The question addressed is which of 16 crystals that contain antimony has a density of 6.32 g/cm³, within 0.20 g/cm³. The density is calculated one candidate at a time with TPSS in VASP. The mean atomic mass of each candidate is already known and is listed below.

| candidate | mean atomic mass (u) |
|---|---|
| In3SbAsP (Imm2) | 95.35 |
| Al6SbP5 (P3m1) | 36.54 |
| Al3SbPN (P3m1) | 41.28 |
| NiSb (rock salt) | 90.23 |
| Rb2AgSbCl6 (Fm-3m) | 61.33 |
| Al2SbAs (R3m) | 62.66 |
| Al2In2Sb3N (Cmm2) | 82.86 |
| AlGa2SbAs2 (I-4m2) | 73.01 |
| LaSb (rock salt) | 130.34 |
| NiSb (P6_3/mmc) | 90.23 |
| AlSbAsP (P3m1) | 63.66 |
| InAlSb2 (R3m) | 96.33 |
| La2SbP (P4/mmm) | 107.64 |
| Cs3SbAsI9 (P3m1) | 124.11 |
| Ga6SbP5 (P3m1) | 57.91 |
| Sr2NbSbO6 (Pmm2) | 48.59 |

For crystals that contain antimony, it is known from earlier results that a higher mean atomic mass mostly goes with a higher density. Candidates are chosen with this in mind.

A first calculation was made for Al2In2Sb3N, giving 5.28 g/cm³. Since the result was too low, InAlSb2 was chosen next for its higher mean atomic mass of 96.33 u. A value of 4.89 g/cm³ was obtained. With InAlSb2, the result moved in the wrong direction, contrary to the rule of thumb. The mean atomic mass alone is evidently not decisive, and the search was carried on. To bring the result up, a candidate with a higher mean atomic mass is needed. The next calculation is for LaSb, with a mean atomic mass of 130.34 u, and gives 6.21 g/cm³. The result matches the target, 6.32 g/cm³, and this crystal is accepted. The search is completed after three runs.